Finding a crystal with a given effective hole mass among crystals that contain gallium

Among 12 crystals that contain gallium, which one has an effective hole mass of 0.236 mₑ, within 0.030 mₑ? Calculations with PBE+D3(BJ) in GPAW check one candidate at a time. All structures had been relaxed with PBEsol first. That is a different method from the one used here.

The table below gives the minimum direct gap for each candidate. The values come from earlier calculations.

```
candidate	structure	minimum direct gap (eV)
Ga2CdSe4	I-4	1.49
AlGaInN3	Cc	1.77
LaAlGaSb3	P3m1	0.44
AlGaIn6P8	Pm	0.84
GaInO3	R-3	1.89
Ga3AsP2	P3m1	1.31
GaCu2BS4	I-4	1.84
AlGa2As2P	P3m1	1.15
Ga2InAsP2	Imm2	0.78
Al3GaSb3As	Cm	0.46
Ga2HgSe4	I-4	1.07
Zn2GaCuS4	I-42m	1.35
```

The rule for crystals that contain gallium is simple. A larger minimum direct gap mostly comes with a larger effective hole mass. So minimum direct gap guides the search.

First candidate: GaInO3. Result: 1.711 mₑ. This is too high, so we need a smaller minimum direct gap. LaAlGaSb3 has 0.44 eV. Its result is 0.179 mₑ. From the last two results, a straight line points to a minimum direct gap near 0.49 eV. Al3GaSb3As is nearest among the rest, at 0.46 eV. It gives 0.138 mₑ. This is further from the target, not closer. So the minimum direct gap is not the only factor. We go on with the search after Al3GaSb3As. With the value too low, the next choice is AlGaIn6P8, whose minimum direct gap of 0.84 eV is larger. The calculation gives 0.207 mₑ. This is the crystal we were looking for.